At which pressure does the change in volume per atom of CaRh2 (cubic Laves) reach -5.3 %, within 0.2 %? PET-OMat-S calculations in UPET answer this. Calculations are available only at the following settings: 2.5, 5, 7.5 and 10 GPa.

At 2.5 GPa, the first run yields -1.9 %. Because the first setting lay at the limit of the range and the value came out too high, only one side is left to search. The run at 5 GPa gives -3.7 %.

Drawing a straight line through the last two results puts the target near 7.2 GPa. At 7.5 GPa, the nearest setting, the value is -5.3 %. With this value inside the tolerance, the search is complete after three runs.